**Search among crystals that contain tin for a target c-axis thermal expansion coefficient at 300 K**

Sought: a crystal among 12 crystals that contain tin whose c-axis thermal expansion coefficient at 300 K is 22.37 ×10⁻⁶/K, within 2.00 ×10⁻⁶/K. The c-axis thermal expansion coefficient at 300 K is obtained with PET-OMAD-S in UPET 0.3.1, for one candidate at a time. Earlier calculations provide the shear modulus of every candidate. The values are shown below.

\begin{tabular}{lr}
\hline
candidate & shear modulus (GPa) \\
\hline
Sn3Te2S (P-3m1) & 23.11 \\
Si2Sn (P3m1) & 32.91 \\
HfSnSe (P4/nmm) & 50.70 \\
KSnSb (P6\_3mc) & 12.64 \\
Cd3SnTe4 (P4/mmm) & 22.27 \\
SiSn (P3m1) & 27.69 \\
Cd3SnSe4 (P4/mmm) & 27.42 \\
Si3Sn (R3m) & 34.45 \\
Si3Sn (P3m1) & 36.11 \\
Ti2Sn (P6\_3/mmc) & 53.60 \\
SnTe (R3m) & 21.66 \\
AuSn (NiAs type) & 25.74 \\
\hline
\end{tabular}

In the earlier results for crystals that contain tin, the c-axis thermal expansion coefficient at 300 K was mostly smaller for crystals whose shear modulus is higher. This trend guided the order in which candidates were examined.

First, Cd3SnSe4 is calculated, giving a c-axis thermal expansion coefficient at 300 K of 17.54 ×10⁻⁶/K. The last value lies below the target. Moving to a lower shear modulus, Sn3Te2S (23.11 GPa) is calculated, and 70.25 ×10⁻⁶/K is obtained. The last value lies above the target. Moving to a higher shear modulus, AuSn (25.74 GPa) is calculated, and 23.59 ×10⁻⁶/K is obtained. The target of 22.37 ×10⁻⁶/K is matched within the tolerance by this crystal, and the search was closed after three runs.